Among 17 crystals of the NiAs type, we look for one whose maximum zone-centre phonon frequency without LO shift comes to 184.3 cm⁻¹ within 10.0 cm⁻¹, calculating the maximum zone-centre phonon frequency without LO shift with PBE in VASP for one candidate after another.

Earlier calculations provide the volume per atom for every candidate, as collected below.

| candidate | volume per atom (Å³) |
|---|---|
| BaO | 20.890 |
| ZrSe | 20.061 |
| PbTe | 35.976 |
| SiGe | 18.342 |
| RhBi | 21.616 |
| KI | 46.523 |
| RhSn | 19.563 |
| TiCu | 16.459 |
| NiS | 13.368 |
| PtPb | 23.030 |
| NiAs | 14.546 |
| SnSe | 28.323 |
| PdTe | 22.033 |
| GaN | 9.999 |
| FePd | 13.918 |
| FeTe | 18.693 |
| FeSe | 15.917 |

Earlier results for crystals of the NiAs type show that those with a larger volume per atom mostly have a lower maximum zone-centre phonon frequency without LO shift. This guides the choice among the candidates. A first calculation, for SnSe, gives 141.7 cm⁻¹. This is too low, so a crystal with a smaller volume per atom comes next: PtPb, whose volume per atom is 23.030 Å³. It gives 152.1 cm⁻¹. The value is below the target, and the next candidate is therefore BaO, whose volume per atom of 20.890 Å³ is smaller. Its result is 412.0 cm⁻¹. As the last result is too high, we move to PdTe, whose volume per atom is larger at 22.033 Å³, and obtain 167.8 cm⁻¹. Being too low, this points towards a smaller volume per atom. The candidate RhBi, with a volume per atom of 21.616 Å³, gives 189.0 cm⁻¹. That agrees with 184.3 cm⁻¹ within the tolerance, so this crystal is the one we were looking for.